Dependence of the lattice parameter a of LuNiSb (half-Heusler) on share of Lu replaced by Y

For LuNiSb (half-Heusler), the share of Lu replaced by Y that gives a lattice parameter a of 6.23 Å within 0.01 Å is determined with r2SCAN, using the unnamed code. The available settings are limited to 0, 25, 50, 75 and 100 %.

A first run is made at 75 % and gives 6.30 Å. This is too high, and one run does not show which way to go, so a second run is made at 50 %. It gives 6.28 Å. The direction of the last step was correct, though not sufficient. At 0 %, further along, 6.22 Å is obtained. This is within the tolerance, and the search ends after three runs. Exactly 6.23 Å is estimated, by interpolation, to be reached at about 8.3 %.

The runs described above are collected in the following table in chronological order.

<table>
<tr><th>share replaced (%)</th><th>a (Å)</th></tr>
<tr><td>75</td><td>6.30</td></tr>
<tr><td>50</td><td>6.28</td></tr>
<tr><td>0</td><td>6.22</td></tr>
</table>